The question here is at which biaxial strain in the (0001) plane the density of InAg (WC type) reaches 8.98 g/cm³, to within 0.02 g/cm³. We answer it with PBEsol calculations in VASP. The calculations can only be run at the following settings: 0, +1.5, +3 and +4.5 %.

At 0 %, the starting point, the calculation yields 9.30 g/cm³. The result so far is too high. Since stretching a crystal usually lowers its density, the next setting should lie on the side that corrects this, so we ran +1.5 %, which gave 9.13 g/cm³.

A straight line through the last two runs reaches the target at about +2.8 %. The nearest available setting is +3 %, which gives 8.99 g/cm³. This result meets the target within the tolerance, so we stopped the search at this point.

The table below lists every run described above, in the order in which it was made.

```
strain (%),density (g/cm³)
0,9.30
1.5,9.13
3,8.99
```